The aim was an in-plane stress of -3.65 GPa for Li2Pd7Pt7 (Cm), within 0.50 GPa, by varying the biaxial strain in the (010) plane. Calculations used PBE in Quantum ESPRESSO. Only -1.6, -0.8, +0.8 and +1.6 % are available as settings for the runs.

At -1.6 %, the result is -4.88 GPa. The current result is too low. Because more stretching needs more tensile stress, the search moved to -0.8 %, which gave -2.46 GPa. No available setting reaches -3.65 GPa within the tolerance. The two neighbouring settings -1.6 % and -0.8 % give results on either side of it. Of these, -0.8 % is closer, with -2.46 GPa. Linear interpolation places the target at about -1.19 %.